### Selecting a crystal by density from among crystals that contain platinum

Target: a density of 16.936 g/cm³, within 0.400 g/cm³, among 11 crystals that contain platinum. Candidates are calculated sequentially with PBE in VASP.

The candidates, with their known values of mean atomic mass, are as follows.

```
candidate,mean atomic mass (u)
LiPdPt6 (P4/mmm),160
Pd3PtSi4 (P4mm),78
Fe2Ni8PdPt (P2/m),74
Ti3PtS8 (R-3m),50
MnFeNi3PdPt2 (Amm2),98
Pt5IrSiGe2 (Pm),149
In2Pt10SeC (Pmmm),162
Ni3Pt5Si3Ge (Pm),109
PdPt5 (P-6m2),180
VPtIrRe (Pmm2),156
PtRh (R-3m),149
```

The search draws on a trend seen in earlier results for crystals that contain platinum, where a higher mean atomic mass mostly comes with a higher density.

The first candidate is Ti3PtS8, with a calculated density of 4.147 g/cm³. As the value falls short of the target, a crystal with a higher mean atomic mass is chosen next. This is In2Pt10SeC, at 162 u, and the result is 16.675 g/cm³. As this falls within the tolerance, the search ends with this crystal after two runs.